Let's find which of 13 crystals of space group C2/m reaches a Young's modulus of 169.9 GPa, within 9.0 GPa. The Young's modulus of each candidate comes from SevenNet-0 in SevenNet 0.13.0, one at a time. So before starting, here is the volume per atom of each candidate, as found in earlier calculations.

```
candidate     volume per atom (Å³)
Na4CuAuP2                   20.884
In4SiO8                     13.660
CuAu3Sn4                    22.661
Co2NiPt3                    13.617
Al3CoIr2                    13.147
FeCo3                       11.065
Ti3Al2Ga                    16.006
Li3AlGa2O6                   8.896
Cd2Pb3Te2Se3                29.635
HfTa2Nb4N7                  11.115
Lu2AlGaO6                   11.201
Co2NiRuSi8                  13.556
Mg2MnB6                      8.362
```

Earlier results for crystals of space group C2/m show that those with a larger volume per atom mostly have a lower Young's modulus. That gives us a way to choose the next candidate. So we try Al3CoIr2 first, and the Young's modulus is 85.8 GPa. The result is below the target, so we pick a crystal with a smaller volume per atom, namely Mg2MnB6 at 8.362 Å³, and get 276.0 GPa. The linear estimate says a volume per atom of about 11.031 Å³. The best match left is FeCo3, with 11.065 Å³, and it comes out at 146.6 GPa. The value is below the target, so we move to Li3AlGa2O6, with its smaller volume per atom of 8.896 Å³. It gives 169.3 GPa. This is close enough to the target of 169.9 GPa, so the search can stop with this crystal.